We have 12 films that contain tellurium and want one whose electron affinity is 4.21 eV, plus or minus 0.05 eV. One candidate at a time, we calculate it with PBEsol in VASP 6.6.1. Earlier calculations give us the band gap for each candidate. They are collected here:

| candidate | crystal structure | film | band gap (eV) |
|---|---|---|---|
| CdHg2Te3(11-20) | P3m1 | 4.6 Å | 1.5 |
| Ga4TeSe5(010) | – | 12 Å, Te at the surface | 1.1 |
| ZnInAgTe3(010) | Cm | 8.9 Å | 1.2 |
| Zn3Te2Se(11-20) | P3m1 | 4.2 Å | 2.4 |
| Zr3Sn3Te2S10(110) | – | 8 Å, Te at the surface | 0.3 |
| Pb3TeSeS(100) | I4mm | 8.7 Å | 0.7 |
| IrSbTe(100) | Pca2_1 | 12.8 Å | 0.2 |
| Mg3HgTe3S(11-20) | P3m1 | 4.5 Å | 2.4 |
| Sc2GeTe3Se(100) | Imm2 | 5.7 Å | 0.6 |
| NaLaTe2(10-10) | R-3m | 7.9 Å | 1.6 |
| MgHgTe2(11-20) | R3m | 4.6 Å | 1.9 |
| ZnTe(10-10) | P6_3mc | 3.7 Å | 1.9 |

Earlier results for films that contain tellurium show that those with a larger band gap mostly have a smaller electron affinity. That gives us a way to choose the next candidate.

1. For the first run we take Zr3Sn3Te2S10(110) and get 5.34 eV.
2. The value is above the target, so we move to NaLaTe2(10-10), with its larger band gap of 1.6 eV. It gives 3.70 eV.
3. Using a straight line through the two latest results, we'd want a band gap of about 1.2 eV. Among those left, ZnInAgTe3(010) is nearest at 1.2 eV, and its result is 3.89 eV.
4. If we draw a straight line through the last two points, the target sits at a band gap near 0.5 eV. The closest remaining candidate is Sc2GeTe3Se(100), at 0.6 eV, which gives 4.22 eV.

The result for Sc2GeTe3Se(100) is 4.22 eV, which meets the target after four runs altogether.